The goal is to find the biaxial strain in the (0001) plane at which the mean nearest-neighbour distance of PdPtSi (P-62m) comes to 2.4215 Å, give or take 0.0010 Å. The tool for this is r2SCAN+SOC, run in the unnamed plane-wave code. The calculations could be run only at -1.5, -1, -0.5 and 0 %.

At -1.5 %, the first calculation yields 2.4117 Å.
So far the value is too low. Physics tells us that stretching a crystal usually moves its atoms apart. That points the search toward -1 %. The run there gives 2.4209 Å.
That is within the tolerance, so the search ends here.